## Finding the pressure that gives Si6Ge5C5 (Cm) the wanted lattice parameter b

We searched for the pressure that brings the lattice parameter b of Si6Ge5C5 (Cm) to 2.878 Å within 0.020 Å, calculating each setting with LDA in the unnamed plane-wave code. Calculations are available only at 0, 4, 8 and 12 GPa, so the answer is limited to these settings.

We started at 0 GPa, which gives 3.357 Å. It is known that pressure usually shortens the lattice parameters. As the value so far is too high, the search turned to 8 GPa, where the result was 3.271 Å. Since the value moved toward the target without reaching it, we went on to 12 GPa, which yields 2.885 Å. This is within the tolerance, which ends the search after three runs.

All of these runs are collected in the following table in the order in which they were carried out.

```
pressure (GPa)  b (Å)
0               3.357
8               3.271
12              2.885
```